The task here is to find the biaxial strain in the (0001) plane at which the density of GaN (wurtzite) comes to 5.94 g/cm³, within 0.01 g/cm³. We answer it by calculation with PBEsol in VASP. For this question the available settings are 0, +1, +2 and +3 %, and the answer must be drawn from among them.

The first run, at 0 %, gives 6.12 g/cm³. It helps here to recall that stretching a crystal usually lowers its density. The value obtained so far is too high, so the next run uses +1 %, on the side this indicates, and yields 6.03 g/cm³.

The last two runs, joined by a straight line, point to roughly +2.0 %. At +2 %, the nearest available setting, the result is 5.94 g/cm³. That is within the tolerance, and the search stops here.